**Which of the crystals that contain nickel had the wanted Debye temperature**

We looked among 11 crystals that contain nickel for one whose Debye temperature came to 376 K, within 10 K, calculating one candidate after another with PET-OMat-S in UPET. The table below shows the mean nearest-neighbour distance for every candidate, taken from earlier calculations.

| candidate | mean nearest-neighbour distance (Å) |
|---|---|
| CoNi3Pt2 (C2/m) | 2.55 |
| Ni2Cu2Ru (I4/mmm) | 2.50 |
| NiS3 (Pmmm) | 2.41 |
| NiRuSi2 (P2_1) | 2.37 |
| NiAgSb2 (P-3m1) | 2.68 |
| In4NiCu (I422) | 2.76 |
| MnCo3Ni (R3m) | 2.47 |
| V2CoNi2Si4 (P3m1) | 2.35 |
| Al3NiAg2 (P4/mmm) | 2.67 |
| Hf2NiRuSi2 (R-3m) | 2.52 |
| Fe4Ni (I4/m) | 2.46 |

Among crystals that contain nickel, a larger mean nearest-neighbour distance had mostly gone together with a lower Debye temperature in earlier results. The search made use of this.

The calculation for NiRuSi2, the first candidate, gave 514 K. Too high, and the search moved to a larger mean nearest-neighbour distance, choosing CoNi3Pt2 (2.55 Å), which gave 374 K. The match was close enough to 376 K, and the search among the crystals ended with this one.